How to find the pressure that gives Cu3SbP (P-6m2) a wanted density

Here we search for the pressure that gives Cu3SbP (P-6m2) a density of 6.6 g/cm³, with a tolerance of 0.1 g/cm³, by running revPBE+D3(BJ) calculations in VASP 6.6.1. Runs are available at 0, 5, 10 and 15 GPa and at no other settings.

We start at 0 GPa and get 6.4 g/cm³.

The value so far is too low. We know that pressure raises the density, so the next setting to try is 10 GPa. It gives 7.0 g/cm³.

A straight line through the last two runs reaches the target at about 3.3 GPa. The nearest available setting is 5 GPa, which gives 6.7 g/cm³.

That is within the tolerance, and no further runs are needed.